This search covers 12 crystals of two elements. The aim is a minimum direct gap of 5.52 eV, within 0.20 eV, calculated with PBE in Elk, one crystal after another. The structures come from an earlier relaxation with r2SCAN, a different method from the one used here.

The table below gives the mean atomic mass, known in advance, for each candidate.

```
candidate            mean atomic mass (u)
SrS (rock salt)                      59.8
Li2O (antifluorite)                  10.0
CaS (rock salt)                      36.1
SiGe (wurtzite)                      50.4
ZnTe (zinc blende)                   96.5
LiBr (rock salt)                     43.4
SiC (zinc blende)                    20.0
AlN (wurtzite)                       20.5
GeTe (rock salt)                    100.1
CsI (CsCl type)                     129.9
AlP (wurtzite)                       29.0
BP (wurtzite)                        20.9
```

Within crystals of two elements, earlier results show that a higher mean atomic mass mostly means a smaller minimum direct gap. The search relies on this rule for these crystals only. We start with SrS and get 2.97 eV. The result lies below the target. Next is Li2O, whose mean atomic mass is lower (10.0 u), and it yields 5.50 eV. We stop at Li2O, whose value of 5.50 eV meets the target. The search takes two runs.